The task is to find, among 8 crystals of space group P-6m2, a crystal with a band gap of 0.221 eV, to within 0.050 eV. Each candidate is calculated separately with PBE+D3(BJ) in SIESTA.

Earlier calculations provide a useful starting point. The table lists the formation energy of every candidate.

```
candidate  formation energy (eV/atom)
LiLaF4                         -3.777
Na6BiAs                        -0.432
GaInTe2                        -0.286
GaBAsN                          0.163
KSr2AsI2                       -1.701
KPb2PCl2                       -1.077
GaInSe2                        -0.527
KSr2AsCl2                      -1.931
```

We can make use of earlier results for crystals of space group P-6m2. In those, the formation energy and the band gap mostly move in opposite directions, so a higher formation energy points to a smaller band gap.

The search opens with KPb2PCl2, whose band gap turns out to be 0.348 eV. We are above the target, so the next crystal should have a higher formation energy. GaInSe2 fits, with -0.527 eV/atom, and gives 0.511 eV. With GaInSe2 we moved away from the target, not toward it. The formation energy is a guide, not a rule, so the search continues. We are above the target, so the next crystal should have a higher formation energy. GaInTe2 fits, with -0.286 eV/atom, and gives 0.192 eV. This is within the tolerance of the target, so this crystal is the one we were looking for.